The in-plane stress of SiC (wurtzite) should come to 2.61 GPa, within 0.60 GPa. I searched for the biaxial strain in the (0001) plane that does this, using MACE-MPA-0+D3(BJ) in MACE. The calculations can only be done at -1, -0.5, +0.5 and +1 %, so those are the values to pick from.

The starting point was −1 %, which gave −5.96 GPa.

So far the value is too low. Since more stretching needs more tensile stress, the next setting should be −0.5 %. It gives −2.94 GPa.

Drawing a straight line through the last two points gives about +0.42 %. The closest I could run was +0.5 %, which gave 2.88 GPa.

This lies within the tolerance of the target. The search took three runs.

Here are all the runs, in the order I made them.

| strain (%) | in-plane stress (GPa) |
|---|---|
| −1 | −5.96 |
| −0.5 | −2.94 |
| 0.5 | 2.88 |